### Finding the pressure that gives SeS (P2) the wanted lattice parameter a

I want to know at what pressure the lattice parameter a of SeS (P2) comes to 4.8236 Å, within 0.0040 Å, and I determine this from PBE+D3(BJ) calculations run in VASP. For this check, calculations are possible at 0, 1.5, 3 and 4.5 GPa only, and I cannot add intermediate settings.

My first setting was 0 GPa, which gives 4.7654 Å.
I began at one end of the available settings. The value was too low, so the only settings left to try were on one side, and I continued with 3 GPa. It gave 4.8252 Å.
With 4.8252 Å at 3 GPa, the target of 4.8236 Å is met.